Using LDA in the unnamed plane-wave code, I looked for the strain along [001] under uniaxial stress at which the density of ZrGeTe (P4/nmm) equals 7.80 g/cm³ to within 0.01 g/cm³. The settings available to me were limited to -2.4, -1.2, 0, +1.2 and +2.4 %.

I started at 0 % and got 7.83 g/cm³. So far the value was too high. It is well established that stretching a crystal usually lowers its density, so the next setting to try was +2.4 %, and it gave 7.77 g/cm³. A straight line through the last two runs reaches the target at about +1.2 %. The nearest setting available is +1.2 %, and it gives 7.80 g/cm³. This falls within the tolerance, and I stopped there.